I searched 12 films that contain gold for a maximum atomic spin moment of 0.48 μB, allowing 0.10 μB. The calculations were made with r2SCAN in VASP 6.6.1, one candidate after another. The structures were not relaxed in these calculations but had been relaxed with PBEsol before. As a starting point, here are the densities of states near the Fermi level of the candidates from earlier calculations.

\begin{tabular}{lrrr}
\hline
candidate & crystal structure & film & DOS within 0.2 eV of the Fermi level (states/eV per atom) \\
\hline
MnAu2(001) & I4/mmm & 8.7 Å & 0.375 \\
Ti3Au4Hg2(001) & – & 13 Å, Hg at the surface & 0.492 \\
TiAu(110) & – & 7 Å, Au at the surface & 0.836 \\
Ni2Au(0001) & – & 12 Å, Au at the surface & 1.154 \\
HfMnAu(001) & – & 12 Å, Mn at the surface & 0.502 \\
Ti3Au2Pt(110) & – & 7 Å, Pt at the surface & 0.918 \\
MnAu4(110) & I4/m & 4.6 Å & 0.311 \\
Ni2Au3(111) & – & 12 Å, Ni at the surface & 0.494 \\
Ni3Au2(0001) & – & 10 Å, Au at the surface & 0.927 \\
Gd10Y5Au3Te12(001) & – & 9 Å, Gd at the surface & 0.494 \\
NdAu2Si2(100) & I4/mmm & 4.3 Å & 0.797 \\
TiAu2(001) & I4/mmm & 8.5 Å & 1.014 \\
\hline
\end{tabular}

Earlier results for films that contain gold show that those with a higher density of states near the Fermi level mostly have a smaller maximum atomic spin moment. I used this to guide the choice of candidates.

I began with Ti3Au2Pt(110), whose maximum atomic spin moment came out as 0.74 μB. To bring the value down, the next crystal needed a higher density of states near the Fermi level. I took Ni3Au2(0001), with 0.927 states/eV per atom, and the result was 0.75 μB. The result for Ni3Au2(0001) moved away from the target, against the rule of thumb, so the density of states near the Fermi level is evidently not all that counts. I continued the search nonetheless. To bring the value down, the next crystal needed a higher density of states near the Fermi level. I took TiAu2(001), with 1.014 states/eV per atom, and the result was 0.54 μB. This crystal is therefore the one sought, found after three runs.